Locating the biaxial strain in the (001) plane at which Ba2SbI (P4/mmm) reaches a set volume per atom

The aim is to find the biaxial strain in the (001) plane at which Ba2SbI (P4/mmm) has a volume per atom of 43.63 Å³, to within 0.10 Å³. Calculations use revPBE+D3(BJ) in CP2K. The setting can take the values 0, +0.8, +1.6 and +2.4 %, and runs at intermediate settings are not possible.

Starting from +1.6 %, the calculation returns 45.01 Å³. The current result is too high, and stretching a crystal usually gives it more volume. The search accordingly continues with +0.8 % and obtains 44.33 Å³. From the last two runs, a linear estimate gives −0.02 %. At 0 %, the closest available setting, the result is 43.65 Å³. This is within the tolerance, so the search stops here.